Here the task was to find, among 9 crystals that contain niobium, a crystal with a density of states near the Fermi level of 0.347 states/eV per atom (tolerance 0.050 states/eV per atom). We worked through them one by one with PBE calculations in GPAW 26.7.0. The table below gave the mean nearest-neighbour distance for every candidate, taken from earlier calculations.

\begin{tabular}{lr}
\hline
candidate & mean nearest-neighbour distance (Å) \\
\hline
Ti5Nb (Pmmm) & 2.8843 \\
NbVC2 (P4/mmm) & 2.1648 \\
NbV2Ga (Ama2) & 2.5137 \\
NbAlCoNi (Pmmm) & 2.5644 \\
Nb2TeC (Imm2) & 2.4356 \\
ScNbB4 (Pmmm) & 2.0152 \\
NbW7 (C2/m) & 2.7594 \\
NbCo2Ru (P4/mmm) & 2.6349 \\
Hf2TaNbC4 (P4/mmm) & 2.2622 \\
\hline
\end{tabular}

The choice was guided by earlier results for crystals that contain niobium, where those with a larger mean nearest-neighbour distance mostly also had a higher density of states near the Fermi level.

The search began with NbCo2Ru, at 1.066 states/eV per atom. That was too high, so the next crystal had a smaller mean nearest-neighbour distance. It was Hf2TaNbC4, with 2.2622 Å, and it gave 0.280 states/eV per atom. Since the result was below the target, we moved to a larger mean nearest-neighbour distance and took Nb2TeC (2.4356 Å), which gave 0.352 states/eV per atom. That matched the target of 0.347 states/eV per atom, and the search ended after three runs.